### A search for a target mean nearest-neighbour distance of ZnCd2SeS2 (Imm2) by adjusting the strain along [010] under uniaxial stress

At which strain along [010] under uniaxial stress does the mean nearest-neighbour distance of ZnCd2SeS2 (Imm2) come to 2.427 Å, within 0.001 Å? This is answered with calculations using Stillinger-Weber in LAMMPS. The choice is limited to -3.6, -2.4, -1.2 and 0 %, because runs were possible only at these settings.

A first run at 0 % results in 2.441 Å.

Up to this point the value was too high. It is known that stretching a crystal usually moves its atoms apart, so the search moved to -2.4 % and obtained 2.427 Å. The difference from the target is within the tolerance, and the search was complete after two runs.